Calculations with PBE+D3(BJ) (GPAW) are used to find the pressure that brings the mean nearest-neighbour distance of TaNbMo2S8 (P-6m2) to 2.4207 Å, within 0.0010 Å. Calculations are available only at the following settings: 0, 1, 2 and 4 GPa.

The first setting, 0 GPa, yields 2.4327 Å. It is known that pressure usually brings the atoms closer together. As the value so far is too high, the search moves to 1 GPa, which gives 2.4287 Å. The step went the right way but fell short. A run further on, at 4 GPa, yields 2.4178 Å. The results at 1 GPa and 4 GPa bracket the target. A run at 2 GPa, between them, yields 2.4249 Å. The search ends without a match. Adjacent settings 2 GPa and 4 GPa bracket the target of 2.4207 Å, yet both results fall outside the tolerance. The nearest result is 2.4178 Å, from 4 GPa, and a straight line between the two reaches the target near 3.2 GPa.